## Matching a target mean nearest-neighbour distance within crystals that contain bismuth

This section identifies a crystal among 9 crystals that contain bismuth whose mean nearest-neighbour distance equals 1.958 Å within 0.050 Å. Each candidate is calculated in turn with LDA in SIESTA.

All candidates come with a known mean atomic mass, given in the following table.

| candidate | mean atomic mass (u) |
|---|---|
| BiSbTe3 (P2/m) | 142.71 |
| PbBiSbSe4 (R3m) | 121.97 |
| NaBi2 (cubic Laves) | 146.98 |
| BiVO4 (Cmmm) | 53.99 |
| AlBiO3 (R3m) | 56.79 |
| KTl2Bi3S6 (C2/m) | 105.60 |
| PbBi6Te10 (R-3m) | 161.00 |
| SrHfBi6 (P4/mmm) | 190.00 |
| CsBiO3 (cubic perovskite) | 77.98 |

For crystals that contain bismuth, a higher mean atomic mass mostly goes with a larger mean nearest-neighbour distance in earlier results. We use this trend to choose the next candidate.

KTl2Bi3S6 comes first, with a calculated mean nearest-neighbour distance of 2.896 Å. To bring the value down, we move to BiVO4, which has a lower mean atomic mass (53.99 u). Its result is 1.931 Å. The value matches the target of 1.958 Å within the tolerance, so this crystal ends the search after two runs.